For FeNi3 (R-3m), we ask which biaxial strain in the (11-20) plane gives a mean nearest-neighbour distance of 2.4553 Å, with a tolerance of 0.0009 Å, and answer it with EAM runs in LAMMPS 22 Jul 2025. Runs can be performed at -0.5, 0, +0.5 and +1 %, but not at any intermediate setting.

We start at +1 %, which gives 2.4572 Å. The value we have is too high, and stretching a crystal usually moves its atoms apart. This places the next run at 0 %, which returns 2.4488 Å. The target lies between the results at 0 % and +1 %, so we try +0.5 % in between, which gives 2.4550 Å. This matches the target of 2.4553 Å within the tolerance, so the search ends.

All the runs described above appear in the following table, in the order in which they were made.

| strain (%) | mean nearest-neighbour distance (Å) |
|---|---|
| 1 | 2.4572 |
| 0 | 2.4488 |
| 0.5 | 2.4550 |